There are 14 crystals that contain vanadium to choose from, and the target is an elastic constant C33 of 319.66 GPa, within 10.00 GPa. Each candidate gets its own MACE-MPA-0 calculation in MACE. Previous calculations supply the formation energy for all of the candidates, collected here.

| candidate | structure | formation energy (eV/atom) |
|---|---|---|
| HfVNi6 | P-6m2 | -0.3427 |
| V13Co3 | P4/mmm | -0.0921 |
| V3Zn8Ag | P4/mmm | 0.0354 |
| TiNbVCo9 | P4mm | -0.1984 |
| Nb4VN5 | I4/mmm | -0.9384 |
| V3Fe3Sn2 | P-6m2 | 0.0357 |
| RbVCuN2 | P-4m2 | -0.2638 |
| Ta2VN3 | P-6 | -0.9171 |
| ZrTi3VN5 | I4mm | -1.5770 |
| VReB4 | P-6m2 | -0.3794 |
| VSi2 | P6_222 | -0.4864 |
| Ta2NbVC3 | R3m | -0.5782 |
| VCrWN3 | P3m1 | -0.5721 |
| TiVN | P4/nmm | -1.2073 |

A useful pattern holds for crystals that contain vanadium in earlier results: a higher formation energy mostly comes with a lower elastic constant C33.

The first candidate is V3Zn8Ag, and its elastic constant C33 comes out as 149.90 GPa. Below the target, then. Next in line is VSi2, chosen for its lower formation energy of -0.4864 eV/atom, and it gives 467.49 GPa. Joining the last two results with a straight line points to a formation energy of roughly -0.2435 eV/atom. That makes RbVCuN2, with -0.2638 eV/atom, the next choice. It returns 75.34 GPa. The last two points suggest, along a straight line, a formation energy near -0.4025 eV/atom. Among those left, VReB4 is closest at -0.3794 eV/atom, and its result is 653.49 GPa. A straight line through the last two results puts the target at a formation energy of about -0.3127 eV/atom. Of the candidates left, HfVNi6 comes nearest (-0.3427 eV/atom), and it gives 326.41 GPa. That matches the target of 319.66 GPa, so this crystal is the one sought.